Find the thickness of a film with (110) faces for which the ionisation energy of GaP (zinc blende) equals 5.37 eV, within 0.01 eV. The calculations use PBE+D3(BJ) and run in GPAW 26.7.0. The allowed settings are 3.9, 7.8, 11.7 and 15.6 Å. We cannot run a calculation at any other setting.

At 15.6 Å, the first calculation gives 5.33 eV.

Since the first run sits at the end of the range and gives a value that is too low, only one direction is open. We try 7.8 Å. This gives 5.37 eV.

This meets the target of 5.37 eV within the tolerance. The search took two runs.